We want to find, among 10 sulfur vacancies, one with a defect formation energy of 2.80 eV give or take 0.10 eV. Each candidate is calculated in turn using SevenNet with SevenNet-l3i5. The table below lists the outward shift of the neighbours of each candidate, taken from earlier calculations.

| candidate | crystal structure | defect | mean outward shift of neighbours (Å) |
|---|---|---|---|
| Li2CuS2 | P-4m2 | S vacancy, −1.5% biaxial strain in the (001) plane, cell of 29 atoms | 0.365 |
| Mo3Te2S4 | – | S vacancy (site 3 of 4), sheet, cell of 26 atoms | 0.098 |
| Zn5CdS6 | P3m1 | S vacancy (site 3 of 6), cell of 35 atoms | -0.068 |
| Al2CdS4 | spinel | S vacancy, cell of 27 atoms | -0.042 |
| CdZnS2 | P3m1 | S vacancy (next to 3 Cd and 1 Zn), cell of 35 atoms | -0.295 |
| Nb4VS8 | P6_3/mmc | S vacancy (4-fold site), cell of 25 atoms | 0.100 |
| Pb2SeS | R-3m | S vacancy, cell of 27 atoms | 0.073 |
| CoS2 | Pa-3 | S vacancy, cell of 23 atoms | 0.107 |
| CuS2 | Pa-3 | S vacancy, cell of 23 atoms | 0.023 |
| CaSO4 | F-43m | S vacancy, cell of 23 atoms | -0.196 |

The search draws on a trend seen in earlier results for sulfur vacancies: a larger outward shift of the neighbours mostly comes with a lower defect formation energy.

First up is the S vacancy in CuS2. The calculation gives a defect formation energy of 0.72 eV. Below target. Going to a smaller outward shift of the neighbours, we calculate the S vacancy in Zn5CdS6 (-0.068 Å) and get 3.40 eV. From the last two results, a linear estimate gives an outward shift of the neighbours of about -0.048 Å. The S vacancy in Al2CdS4, at -0.042 Å, is the closest remaining candidate, and the calculation gives 2.88 eV. Since the value is within the tolerance, this is the crystal the search was meant to find.